### Selecting from films that contain sulfur by electron affinity

To find an electron affinity of 4.2 eV, within 0.1 eV, among 9 films that contain sulfur, we calculate the electron affinity of single candidates in turn, with LDA in GPAW. The atomic positions and cell shapes come from an earlier relaxation with HSE06. Earlier calculations give the following values of band gap for the candidates.

| candidate | crystal structure | film | band gap (eV) |
|---|---|---|---|
| Ba2SrS3(001) | Immm | 13.2 Å | 1.882 |
| BeAg2SnS4(100) | I-4 | 14.1 Å | 1.299 |
| ZnAlPS(11-20) | R3m | 13.4 Å | 1.780 |
| CdHgS2(100) | Pna2_1 | 7.2 Å | 1.083 |
| Cu2SiS3(110) | Cmc2_1 | 16.3 Å | 1.448 |
| MgS(11-20) | wurtzite | 18.1 Å | 3.157 |
| AgSbS(100) | Pnma | 18.5 Å | 0.205 |
| Sc2TeS2(010) | Immm | 10.1 Å | 1.228 |
| Bi2SO2(001) | Pnnm | 9.5 Å | 0.323 |

We let earlier results for films that contain sulfur guide the choice. In those, a larger band gap mostly came with a smaller electron affinity. We begin with CdHgS2(100), for which the calculation gives 4.9 eV. The result is above the target. We therefore try ZnAlPS(11-20), with a larger band gap of 1.780 eV, and obtain 4.2 eV. The result for ZnAlPS(11-20), 4.2 eV, meets the target. Two runs were needed in all.